Biaxial strain in the (0001) plane as a means of setting the mean nearest-neighbour distance of SiS2 (CdI2 type)

Calculations with r2SCAN+D3(BJ), run in the unnamed code, are used to locate the biaxial strain in the (0001) plane at which the mean nearest-neighbour distance of SiS2 (CdI2 type) comes to 2.283 Å, with a tolerance of 0.003 Å. Calculations are available at -1.5, 0, +1.5 and +3 % and at no other settings.

The search opens with a run at 0 %, which gives 2.301 Å. With the current result too high, the next step follows from the fact that stretching a crystal usually moves its atoms apart. That step is -1.5 %, and its value is 2.284 Å. With this result inside the tolerance, the search stops here, having taken two runs.